Among 9 crystals with the rock-salt structure, one with a bulk modulus of 135.66 GPa (within 0.90 GPa) is sought. Candidates are calculated one after the other with PBE+D3(BJ) in VASP. From earlier calculations, mean nearest-neighbour distance is available for every candidate and is given in the table below.

| candidate | mean nearest-neighbour distance (Å) |
|---|---|
| CdS | 2.71 |
| CdO | 2.37 |
| ZnSe | 2.65 |
| GaS | 2.60 |
| SrO | 2.58 |
| GaSe | 2.73 |
| CdSe | 2.83 |
| LaAs | 3.06 |
| MgTe | 2.94 |

The choice was guided by a trend seen in earlier results for crystals with the rock-salt structure: a larger mean nearest-neighbour distance mostly comes with a lower bulk modulus. The first candidate is SrO, for which a bulk modulus of 90.16 GPa is obtained. Too low a value is obtained, so the search moves to a smaller mean nearest-neighbour distance. CdO, at 2.37 Å, gives 135.76 GPa. A value of 135.76 GPa is found for CdO, which meets the target. Two runs were made.